**Identifying which of the crystals of space group C2/m meets a set effective electron mass**

Calculations with r2SCAN+D3(BJ) in GPAW were run on one candidate at a time to find which of 15 crystals of space group C2/m had an effective electron mass of 0.52 mₑ, within 0.04 mₑ. Values of band gap for each candidate, taken from earlier calculations, were as follows.

```json
[
  {"candidate": "TeBr", "band gap (eV)": 0.96},
  {"candidate": "Pt3SnS8", "band gap (eV)": 1.16},
  {"candidate": "PtSnS4", "band gap (eV)": 1.01},
  {"candidate": "InCuBr4", "band gap (eV)": 0.70},
  {"candidate": "BiSbTe3", "band gap (eV)": 0.43},
  {"candidate": "AlCl3", "band gap (eV)": 5.77},
  {"candidate": "Hg3Bi2S2Cl8", "band gap (eV)": 3.42},
  {"candidate": "ZrMo2O8", "band gap (eV)": 3.28},
  {"candidate": "Cd3Bi2S2Cl8", "band gap (eV)": 3.03},
  {"candidate": "Zn3Bi2S2Cl8", "band gap (eV)": 3.03},
  {"candidate": "As2Te3", "band gap (eV)": 0.53},
  {"candidate": "TiSn2S6", "band gap (eV)": 0.60},
  {"candidate": "GeSnSe2S2", "band gap (eV)": 0.46},
  {"candidate": "Mg3Bi2S2Cl8", "band gap (eV)": 2.25},
  {"candidate": "GaSe", "band gap (eV)": 1.07}
]
```

Among crystals of space group C2/m, a larger band gap had mostly gone with a larger effective electron mass in earlier results, and the choice was guided by this. The search began with BiSbTe3, whose effective electron mass came out as 0.12 mₑ. Being too low, the value called for a crystal with a larger band gap. Mg3Bi2S2Cl8, at 2.25 eV, was chosen and gave 1.01 mₑ. A straight line through the last two results gave about 1.25 eV for the band gap at the target. The candidate left closest to this was Pt3SnS8, at 1.16 eV, and it gave 0.50 mₑ. With a result within the tolerance around the target of 0.52 mₑ, this crystal was taken as the match after three runs.